Among 11 crystals of space group R-3m, one with a density of 4.04 g/cm³ within 0.10 g/cm³ is sought. SevenNet-0 calculations in SevenNet treat one candidate at a time. The candidates and their mean atomic masses, known in advance:

```
candidate,mean atomic mass (u)
In2TeS,97.3
ScGaN2,35.7
NaBiF4,51.3
Mg8As4BrCl3,42.5
Au2BrO3,87.0
LiAgCl2,46.4
Zn2AlGa3O8,35.4
Al3Ni,34.9
Ti3Mo2,67.1
Cs2Ga2SO3,60.7
GaP,50.3
```

Among crystals of space group R-3m, a higher mean atomic mass has mostly gone with a higher density in earlier results. The choice of the next candidate relies on this, within crystals of space group R-3m only. The first candidate is Zn2AlGa3O8, with a density of 5.57 g/cm³. The next candidate, Al3Ni, has a lower mean atomic mass of 34.9 u and gives 4.00 g/cm³. With 4.00 g/cm³, Al3Ni meets the target of 4.04 g/cm³.